A target lattice parameter b among crystals of space group Cm that contain carbon

Which of 12 crystals of space group Cm that contain carbon has a lattice parameter b of 3.66 Å, within 0.05 Å? To find out, we run optB88-vdW calculations in CP2K 2026.2, one candidate per run.

Here is the mean atomic mass of each candidate, which is already known:

```
candidate,mean atomic mass (u)
Si4SnC5,29.11
Si4Ge4SnC,53.36
TaSi2C3,45.53
TaNbCN,74.97
LaYC2I2,84.27
GeSn2C,80.52
Si4Ge2SnC3,41.23
Si2GeSnC2,45.26
Sn5C3,78.70
Si5C3,22.06
Si4GeSnC4,35.17
Si2GeC3,27.47
```

Here is what guides the choice: among crystals of space group Cm that contain carbon, a higher mean atomic mass mostly goes with a larger lattice parameter b, going by earlier results.

The first candidate is Si2GeC3, and it gives 2.61 Å.

Below the target. Next is TaNbCN, whose mean atomic mass is higher at 74.97 u, giving 3.01 Å.

This undershoots. The search turns to LaYC2I2, whose mean atomic mass is higher at 84.27 u. The result is 4.03 Å.

Drawing a straight line through these two points, the target falls near a mean atomic mass of 80.90 u. Closest among the remaining crystals is GeSn2C (80.52 u), which gives 4.00 Å.

The value is too high. A crystal with a lower mean atomic mass is taken next, Sn5C3 (78.70 u), and gives 3.69 Å.

So the search is over, since this crystal is the one being looked for.